Sought is the crystal among 11 point defects in crystals that contain selenium with a change in volume per atom of -1.02 %, within 0.10 %. The change in volume per atom is calculated one candidate at a time with PBE+D3(BJ) in VASP.

Earlier calculations give the following values of distance to the site's neighbours for the candidates.

```
candidate  crystal structure                      defect  mean distance to neighbours (Å)
HfSnSe2S2               P3m1  Bi-doped, cell of 24 atoms                            2.764
La4Se3S3              Pmc2_1                    8.33% Cl                            3.018
Pt2SnSe6               P-3m1  Br-doped, cell of 36 atoms                            2.899
HfSnSeS3                P3m1  Zr-doped, cell of 24 atoms                            2.622
W2SeS3                  Pmm2  Cr-doped, cell of 24 atoms                            2.337
Sn4SeS7                   Pm   N-doped, cell of 24 atoms                            2.224
HfTiSe4                P-3m1  Sb-doped, cell of 24 atoms                            2.714
WMoSe2S2                P3m1   I-doped, cell of 36 atoms                            2.751
Sc2CuSeS3              P-6m2  Sb-doped, cell of 28 atoms                            2.887
GaInSe2                  R3m                    12.5% Sb                            2.810
Ga4Te2SeS               P3m1                    12.5% Si                            2.589
```

For point defects in crystals that contain selenium, earlier calculations indicate that the change in volume per atom is mostly larger where the distance to the site's neighbours is larger. Candidates are selected with this in mind.

A change in volume per atom of 0.66 % is obtained for Sb-doped Sc2CuSeS3, the first candidate.

The result is too high. Zr-doped HfSnSeS3, whose distance to the site's neighbours is smaller at 2.622 Å, follows and gives 0.08 %.

Too high. A smaller distance to the site's neighbours is chosen next, that of Cr-doped W2SeS3 (2.337 Å), which yields -1.04 %.

The crystal sought is thus identified after three runs.